Matching a wanted minimum direct gap within a set of crystals that contain bismuth

Which of 10 crystals that contain bismuth has a minimum direct gap of 3.815 eV, within 0.100 eV? The minimum direct gap is calculated for one candidate at a time, with HSE06 in the unnamed plane-wave code.

For each candidate, earlier calculations provide the volume per atom. These values are given in the table.

| candidate | volume per atom (Å³) |
|---|---|
| NbBiO4 (P2/c) | 13.153 |
| NbBiO4 (Cmc2_1) | 13.969 |
| NbBiO4 (I4_1/a) | 13.353 |
| MgBi2O6 (C2/m) | 13.593 |
| Bi2SO2 (Pnnm) | 17.895 |
| Sr2ZnBiP (P2_1/m) | 31.322 |
| Ba2SrCaLi4Bi4 (C2/m) | 30.246 |
| Ca2ScBiO6 (R-3) | 13.088 |
| BiVO4 (I4_1/a) | 12.656 |
| ZnBiAsSe (R3m) | 30.091 |

For crystals that contain bismuth, earlier results link the volume per atom and the minimum direct gap. A larger volume per atom mostly means a smaller minimum direct gap. The choice of candidates follows this rule.

For Ca2ScBiO6, the first candidate, the calculated minimum direct gap is 4.275 eV. Too high. A crystal with a larger volume per atom is next. NbBiO4 (Cmc2_1) has 13.969 Å³ and gives 3.988 eV. The result is above the target. The next choice is Bi2SO2, with a larger volume per atom of 17.895 Å³. It gives 2.103 eV. The search is complete, and it found nothing. Following the search rule, the wanted crystal should have a volume per atom from 13.969 Å³ to 17.895 Å³. Not one of the untried candidates lies in this span. Over three runs, the closest value was 3.988 eV, for NbBiO4 (Cmc2_1).